The search ran over 9 crystals of space group P4_2/mmc, looking for a volume per atom of 26.1 Å³ within 0.5 Å³. Candidates were calculated one after another with SCAN in VASP. What we knew going in was the mean atomic mass of each candidate, shown below.

```
candidate	mean atomic mass (u)
PtTe	161
PtS	114
SnS	75
PdSe	93
PdS	69
CrO	34
PtO	106
PtSe	137
PdO	61
```

For crystals of space group P4_2/mmc, earlier results suggested that when the mean atomic mass was higher, the volume per atom was mostly larger too. That steered the choice.

First up was PdSe. Its volume per atom was 21.5 Å³. It was too low, so we went for a crystal with a higher mean atomic mass. That was PtSe, at 137 u, and it came out at 21.0 Å³. PtSe broke the rule of thumb and moved away from the target, so more than mean atomic mass was at play. The search went on. Since the result was below the target, we moved to a higher mean atomic mass and took PtTe (161 u), which gave 25.7 Å³. That matched the target of 26.1 Å³, and the search ended after three runs.